### Ni3Pd2PtSi3 (Pm): finding the biaxial strain in the (001) plane that gives a chosen density

The task is to find the biaxial strain in the (001) plane that gives Ni3Pd2PtSi3 (Pm) a density of 9.482 g/cm³, to within 0.010 g/cm³. The density is calculated with PBE in VASP. The available runs are limited to -2, -1, 0, +1 and +2 %.

A first calculation at -1 % gives 9.415 g/cm³. At this stage the value is too low. Because stretching a crystal usually lowers its density, the search moves to -2 %. The result is 9.484 g/cm³. The tolerance is satisfied. The search therefore ends.